I looked among 11 crystals that contain germanium for a band gap of 1.9 eV, within 0.1 eV. The band gap was calculated for one candidate after another, with LDA in Quantum ESPRESSO. All calculations start from structures that I relaxed earlier with PBE.

I already had the mean atomic mass for each candidate, as given below.

| candidate | mean atomic mass (u) |
|---|---|
| Si3Ge3N8 (Imm2) | 30 |
| Co2SiGe (P2_1) | 55 |
| SiGe (zinc blende) | 50 |
| Nb3Ge (Pm-3n) | 88 |
| NiPdSiGe (Pm) | 66 |
| Si7Ge (P-43m) | 34 |
| PdPtSiGe (Pmn2_1) | 101 |
| Hf2PdPtSiGe (Pmm2) | 127 |
| GeO2 (P3_221) | 35 |
| SiGeSn2 (P3m1) | 85 |
| GeSiC2 (R3m) | 31 |

I relied on a trend seen in earlier results for crystals that contain germanium: where the mean atomic mass is higher, the band gap mostly falls. For the first candidate, SiGeSn2, the band gap is 0.0 eV. Too low, so I looked for a lower mean atomic mass and took GeSiC2 (31 u). The result is 1.4 eV. The result lies below the target, so the next candidate was Si3Ge3N8, with a lower mean atomic mass of 30 u. Its result is 1.9 eV. I therefore take this crystal as the answer to the search, after three runs in total.